We look for a crystal with a density of 1.8 g/cm³, give or take 0.3 g/cm³, among 13 crystals of space group P6/mmm. Each candidate is calculated in turn with PBEsol in VASP.

The table below lists the mean atomic mass of each candidate, which is already known.

\begin{tabular}{lr}
\hline
candidate & mean atomic mass (u) \\
\hline
LaCu3Pt2 & 119.95 \\
KIn9Ni2 & 99.16 \\
SrGa2Au3 & 136.33 \\
YSb2 & 110.81 \\
Li3As & 23.94 \\
Li2Pd & 40.10 \\
MgCo6Ge6 & 62.59 \\
CaPd5 & 95.36 \\
LiAu2 & 133.63 \\
Li2Pt & 69.65 \\
LiAg2 & 74.23 \\
LiCu2 & 44.68 \\
ErPt5 & 190.44 \\
\hline
\end{tabular}

In crystals of space group P6/mmm, as earlier results show, the density is mostly higher when the mean atomic mass is higher. This served as our guide in the search.

1. The search begins with Li2Pd. Its density is 4.9 g/cm³.
2. The result is above the target. We therefore pick Li3As, whose mean atomic mass is lower at 23.94 u, and obtain 1.9 g/cm³.

This crystal therefore meets the requirement, which completes the search after two runs.